Which of 14 crystals of space group Pm has a longitudinal speed of sound of 7.38 km/s, within 0.20 km/s? The longitudinal speed of sound is calculated with MACE-MPA-0 in MACE 0.3.16, one candidate at a time.

The following table lists the candidates and their mean atomic masses, which are already known.

```json
[
  {"candidate": "Al2Cd3HgPd2", "mean atomic mass (u)": 101},
  {"candidate": "Si4Ge3Sn2Pb2C5", "mean atomic mass (u)": 65},
  {"candidate": "Au3Pd5Sn8", "mean atomic mass (u)": 130},
  {"candidate": "Ti2Nb2CN", "mean atomic mass (u)": 51},
  {"candidate": "TiTa2CN2", "mean atomic mass (u)": 75},
  {"candidate": "Ti7CoSi8", "mean atomic mass (u)": 39},
  {"candidate": "ZrPt7Si8", "mean atomic mass (u)": 105},
  {"candidate": "Ti3Ta2WSi2", "mean atomic mass (u)": 93},
  {"candidate": "NaLiSc2Hf4O12", "mean atomic mass (u)": 51},
  {"candidate": "BiSb2As5Te6", "mean atomic mass (u)": 114},
  {"candidate": "Mg3Cd5O8", "mean atomic mass (u)": 48},
  {"candidate": "Fe6Ni2AsP3", "mean atomic mass (u)": 52},
  {"candidate": "Pt4Si3Ge", "mean atomic mass (u)": 117},
  {"candidate": "MgZnCd2SO3", "mean atomic mass (u)": 49}
]
```

Since earlier results for crystals of space group Pm show that those with a higher mean atomic mass mostly have a lower longitudinal speed of sound, the mean atomic mass of each candidate offered a guide to where its longitudinal speed of sound would lie.

The search starts with ZrPt7Si8, which gives a longitudinal speed of sound of 4.65 km/s. The result is too low. Turning to a lower mean atomic mass, the next candidate is Mg3Cd5O8 (48 u), which gives 4.94 km/s. The result lies below the target. The next candidate therefore has a lower mean atomic mass: Ti7CoSi8, at 39 u, which gives 7.48 km/s. The crystal therefore meets the condition, and no further candidates need to be checked.